Here 9 crystals of space group Imma are searched for a band gap on the k-point mesh of 2.0 eV, within 0.1 eV, with one candidate at a time calculated by PBE+U in VASP. A gap below 0.1 eV counts as zero.

For each candidate, earlier calculations give the formation energy shown in the table.

\begin{tabular}{lr}
\hline
candidate & formation energy (eV/atom) \\
\hline
RbCoRhF6 & -2.36 \\
CsInNiF6 & -2.77 \\
RbZnNiF6 & -2.45 \\
CsVWO6 & -2.33 \\
CsVMoO6 & -2.23 \\
NaMnNiO4 & -1.58 \\
CoCuGeO4 & -1.51 \\
KCoPtF5 & -2.18 \\
Mn2SnO4 & -2.06 \\
\hline
\end{tabular}

For crystals of space group Imma, earlier results indicate that the band gap on the k-point mesh is mostly smaller where the formation energy is higher. The search uses this as a guide. For CoCuGeO4, the first candidate, the result is 0.0 eV. Too low a result calls for a lower formation energy, and KCoPtF5, with −2.18 eV/atom, gives 0.3 eV. Since the result is too low, the next candidate has a lower formation energy. This is CsInNiF6, at −2.77 eV/atom, and it gives 3.7 eV. Linear estimation from the last two results suggests a formation energy of about −2.48 eV/atom. Nearest among those left is RbZnNiF6, with −2.45 eV/atom, which gives 1.5 eV. Taken together, the results so far and the rule guiding the search place the sought crystal at a formation energy between −2.77 eV/atom and −2.45 eV/atom. None of the candidates not yet computed falls in that range, so the search closes after four runs without a match. The nearest value came from RbZnNiF6, at 1.5 eV.